**Screening crystals that contain scandium for a chosen band gap**

The question is which of 15 crystals that contain scandium has a band gap of 3.452 eV, within 0.200 eV. The band gap is calculated for one candidate at a time with r2SCAN in the unnamed code. The candidates and their volumes per atom, as obtained in earlier calculations, are as follows:

```
candidate   structure  volume per atom (Å³)
YSc2N3           Immm                  12.5
KScZr2O6         Pmm2                  14.2
Sc3HfIr8          R3m                  16.6
Sr2ScRuO6       Fm-3m                  12.7
Sc2O3             R-3                  12.3
ScAlN2         Pna2_1                  12.1
Sc2Si        P6_3/mmc                  19.0
Sc2InCo        P4/mmm                  19.1
Sc4SeS2O3          C2                  16.3
Sc2GaAg        P4/mmm                  19.4
ScGaO3            R32                  10.7
Sc2AlIn3N6         Cm                  14.2
ScAlIn4As6       P3m1                  27.5
Mg2ScTaO6      P4/mmm                  12.5
ScHfSb         P4/nmm                  22.8
```

Earlier results for crystals that contain scandium show that those with a larger volume per atom mostly have a smaller band gap, which helps guide the choice of the next candidate.

For the first candidate, ScHfSb, the calculated band gap is 0.000 eV. That is too low, so the next candidate should have a volume per atom that is smaller: Sr2ScRuO6, with 12.7 Å³. It gives 0.602 eV. The value falls short, so the next choice is ScGaO3, whose volume per atom of 10.7 Å³ is smaller. Its result is 4.620 eV. Drawing a straight line through the two most recent results suggests a volume per atom near 11.3 Å³, so the next candidate is ScAlN2, with 12.1 Å³, which yields 3.420 eV. That matches the target of 3.452 eV, and the search ends after four runs.